## Which of the crystals of space group C2/m that contain fluorine has the wanted minimum direct gap

Here the question is which of 8 crystals of space group C2/m that contain fluorine gives a minimum direct gap of 8.37 eV. A deviation of 0.20 eV is allowed. The minimum direct gap is calculated candidate by candidate, using HSE06 in VASP. Before these calculations, the structures were relaxed. The method for that step was PBEsol. For each candidate, the mean atomic mass is known in advance. It is shown below.

\begin{tabular}{lr}
\hline
candidate & mean atomic mass (u) \\
\hline
Pb2OF5 & 66 \\
Ge2OF5 & 32 \\
Ti2Ag5F13 & 44 \\
Mg3CdF8 & 28 \\
Sn2OF5 & 44 \\
Ti4Pb2O9F2 & 46 \\
Mg3ZnF8 & 24 \\
Mg3HgF8 & 35 \\
\hline
\end{tabular}

Earlier results cover crystals of space group C2/m that contain fluorine. In them, the minimum direct gap is mostly smaller where the mean atomic mass is higher. This helps decide which candidate to try.

1. Start with Mg3CdF8. The calculation gives 7.58 eV.
2. That is too low. So the next crystal should have a lower mean atomic mass. The choice is Mg3ZnF8, with a mean atomic mass of 24 u. It gives 8.28 eV.

This is the crystal we were looking for.